The target is a mean nearest-neighbour distance of 2.0662 Å for ZrO2 (Pca2_1), within 0.0004 Å. The setting to vary is share of Zr replaced by Hf. Each run uses r2SCAN+D3(BJ)-ATM in the unnamed plane-wave code. The settings at which a calculation may be performed are restricted to 0, 25, 50, 75 and 100 %.

The first result is 2.0579 Å. It comes from the run at 100 %. The first run used a setting at one end of the range. Its result was too low. Only settings on one side remain. The next run uses 50 %. It gives 2.0619 Å. Progress, but not enough. The next run goes further, to 0 %. The result is 2.0661 Å. The value is close enough to the target. No further runs are needed.